Calculations with PBE+D4 in CP2K 2026.2 are used to search 8 single layers for an ionisation energy of 6.41 eV, within 0.03 eV. One candidate is calculated at a time. The crystal structures used here had previously been relaxed with PBE. For each candidate, the band gap is already known from previous calculations and is listed below.

\begin{tabular}{lr}
\hline
candidate & band gap (eV) \\
\hline
CdI2 & 2.559 \\
MgCd3I8 & 2.502 \\
InSe & 1.390 \\
Mg3CdI8 & 2.594 \\
MgCdI4 & 2.424 \\
MgI2 & 3.681 \\
InTe & 1.330 \\
InS & 1.648 \\
\hline
\end{tabular}

Earlier results for single layers show that those with a larger band gap mostly have a higher ionisation energy. This guides the choice of the next candidate. A first calculation, for Mg3CdI8, gives 6.61 eV. Since the result exceeds the target, the next candidate should have a smaller band gap. This is MgCdI4 (2.424 eV), which gives 6.51 eV. To lower the result, the next crystal has a smaller band gap: InSe, at 1.390 eV. Its calculation gives 5.95 eV. The result lies below the target, so InS is taken next because of its larger band gap of 1.648 eV. It gives 6.41 eV. The crystal sought has thus been found after four runs.